At which share of C replaced by Si does the lattice parameter b of CN (Pnnm) reach 5.78 Å, within 0.10 Å? Calculations with r2SCAN in the unnamed plane-wave code answer this. Calculations can be run at 0, 25, 50, 75 and 100 % only.

The search starts at 50 %, with a result of 6.13 Å. Too high. With one run the direction is unknown, so a second run is made at 75 %: 6.70 Å.

By a straight line through the last two runs, the target lies near 35 %. At 25 %, the nearest available setting, the result is 5.79 Å. The result is within the tolerance, and the search stops.